### Search over share of Te replaced by S for a target formation energy of Bi2Te2Se (P2/m)

The aim is a formation energy of -0.42 eV/atom for Bi2Te2Se (P2/m), within 0.01 eV/atom, and the share of Te replaced by S needed for it is determined by calculation (optB88-vdW, SIESTA 5.4.2). Runs are possible at 0, 25, 50, 75 and 100 % and at no other settings.

A first run was made at 0 %, giving -0.29 eV/atom. As the value from the first run, made at the edge of the available settings, was too high, only settings on one side are left to be considered. The run with 50 % gives -0.40 eV/atom.

The next run was made further along, at 100 %, because the last step had not gone far enough. It gave -0.57 eV/atom. The target lies between the results at 50 % and 100 %, so 75 % was tried next. It gave -0.45 eV/atom. The search is concluded without a suitable setting being found. The target, -0.42 eV/atom, falls between the results for 50 % and 75 %, but both lie outside the tolerance. The best result is -0.40 eV/atom, obtained with 50 %, and the target would be reached at about 60 % by linear interpolation.